Calculations with LDA in VASP 6.6.1 determine the biaxial strain in the (001) plane that brings the strain normal to the plane of MnFeNi6 (P4/mmm) to 1.763 % within 0.200 %. The available settings are limited to -1.6, -0.8, +0.8 and +1.6 %.

Run 1 at +0.8 %: -0.952 %. The result is too low, and a crystal that is stretched in a plane usually gets thinner across it. The search therefore continues with -0.8 %, giving 0.906 %. A straight line through the last two runs reaches the target at about -1.54 %. The nearest available setting, -1.6 %, gives 1.801 %. That matches 1.763 % within tolerance, and the search stops here, after three runs.